### Choosing the share of Ge replaced by Pb at which HfFeGe (P-62m) attains a required formation energy

This section looks for the share of Ge replaced by Pb at which the formation energy of HfFeGe (P-62m) comes to −0.020 eV/atom (to within 0.050 eV/atom). The calculations use PBEsol in GPAW. Only the settings 0, 33.3, 66.7 and 100 % are available for calculation.

Starting at 100 %, we obtain 0.112 eV/atom.

With the first setting already at the limit of the range and its result too high, every remaining candidate lies on one side. Next in line is 66.7 %, with a result of −0.131 eV/atom. The target of −0.020 eV/atom lies between the results for 66.7 % and 100 %, which are neighbouring settings, yet neither result falls within the tolerance. The closer of the two is 66.7 %, with −0.131 eV/atom. A straight line between the two results reaches the target at about 82 %.